**Finding the biaxial strain in the (0001) plane that gives CaIn2 (P6_3/mmc) a set mean nearest-neighbour distance**

Task: find the biaxial strain in the (0001) plane at which CaIn2 (P6_3/mmc) has a mean nearest-neighbour distance of 2.978 Å ± 0.006 Å, using r2SCAN in VASP 6.6.1. The available settings are -2.4, -1.2, 0, +1.2 and +2.4 %, and no others.

The first run, at 0 %, gives 3.035 Å. So far the result is too high, and stretching a crystal usually moves its atoms apart. The search therefore moves to -2.4 % and obtains 2.977 Å. The result is close enough to 2.978 Å, and the search ends here. Exactly 2.978 Å would require about -2.36 %, by interpolation between the runs.